ZnSiN2 (P3m1): setting the uniaxial stress by strain along [1-100] under uniaxial stress

At which strain along [1-100] under uniaxial stress does the uniaxial stress of ZnSiN2 (P3m1) reach 2.2 GPa, within 0.4 GPa? Calculations with PBEsol in VASP 6.6.1 answer this. Sampling is restricted to -1.6, -0.8, +0.8 and +1.6 %, with nothing in between.

A first calculation at -0.8 % returns -2.1 GPa. So far the result is too low. Because more stretching needs more tensile stress, the search turns to +0.8 %. The run there gives 2.1 GPa. The target of 2.2 GPa is met within the tolerance, and the search is complete after two runs.